The shear modulus of crystals of space group Pm that contain aluminium and the search for a target value

The aim was to find, among 15 crystals of space group Pm that contain aluminium, a crystal with a shear modulus of 22 GPa within 3 GPa. Calculations used PET-MAD-S 1.6 in UPET 0.3.1, one candidate after another. The candidates and their mean nearest-neighbour distance, taken from earlier calculations, are given below.

```
candidate      mean nearest-neighbour distance (Å)
AlGa3In4SbN7                                2.0365
YScAlInN4                                   2.2342
Al2Ga2PN3                                   1.9825
Al2Ga2SbAsP2                                2.4178
Al6GaInN8                                   1.9045
AlGa7Sb4As4                                 2.5188
Al2Ga4SbP5                                  2.3803
Al2Ga3InAs4P2                               2.4184
NaScAl4                                     2.8402
Y2Sc3Al2InN8                                2.2248
Al5InAs6                                    2.4663
Al2Ga2SbN3                                  1.9724
Al2GaInP4                                   2.3842
Al2Ga4SbAs5                                 2.4686
Al2Ga4SbN5                                  1.9694
```

The choice of candidates followed a trend from earlier results for crystals of space group Pm that contain aluminium. In these, the shear modulus mostly falls as the mean nearest-neighbour distance rises.

1. For Y2Sc3Al2InN8, the first candidate, the shear modulus is 116 GPa.
2. To lower the result, we chose NaScAl4, whose mean nearest-neighbour distance is larger (2.8402 Å). This gives 24 GPa.

The result lies within the tolerance. This crystal is the one sought for a target of 22 GPa, found after two runs.